### Screening crystals that contain oxygen for a target band gap

Which of these 12 crystals that contain oxygen has a band gap of 1.909 eV, within 0.200 eV? The band gap is calculated with PBE+SOC in FLEUR MaX-R8.1, one candidate at a time. For the structures, we relied on a prior relaxation with PBEsol. The table below gives the known mean atomic mass of each candidate.

| candidate | structure | mean atomic mass (u) |
|---|---|---|
| ZrO2 | fluorite | 41.1 |
| Ba3PbO | Pm-3m | 127.0 |
| ZrHfO4 | P-4m2 | 55.6 |
| GeO2 | rutile | 34.9 |
| BaMoO3 | cubic perovskite | 56.3 |
| ZrO2 | P4_2/nmc | 41.1 |
| BaIrO3 | cubic perovskite | 75.5 |
| CdO | wurtzite | 64.2 |
| CaCdO2 | P4/mmm | 46.1 |
| TiO2 | P4_2/mnm | 26.6 |
| LaYAl2O6 | P-3m1 | 37.8 |
| BaSnO3 | cubic perovskite | 60.8 |

Earlier results for crystals that contain oxygen show that those with a higher mean atomic mass mostly have a smaller band gap. This helps decide which candidate to try next.

1. We start with BaMoO3, which gives 0.000 eV.
2. The result is below the target, so the next candidate should have a lower mean atomic mass. GeO2, with 34.9 u, comes out at 1.623 eV.
3. A straight line through the last two results puts the target at a mean atomic mass of about 31.1 u. Of the crystals left, TiO2 comes nearest (26.6 u) and gives 1.883 eV.

That fits, so the search stops with this crystal.